### Finding the biaxial strain in the (001) plane that gives AlGa2In3P6 (Cm) a chosen minimum direct gap

The minimum direct gap of AlGa2In3P6 (Cm) should come to 0.81 eV, within 0.01 eV. The question is which biaxial strain in the (001) plane achieves this. Runs with LDA in VASP are used to find out. Settings are fixed in advance. They are 0, +0.75, +1.5 and +2.25 %, and runs are possible at these only.

The first run is at 0 %. It gives 1.04 eV. No setting lies past the one used first. That first value was too high. The search can therefore move in one direction only. It moves to +0.75 %, which gives 0.99 eV.

Right direction, too small a step. The search continues at +2.25 %. It gives 0.81 eV. The target is met. The search ends here, after three runs.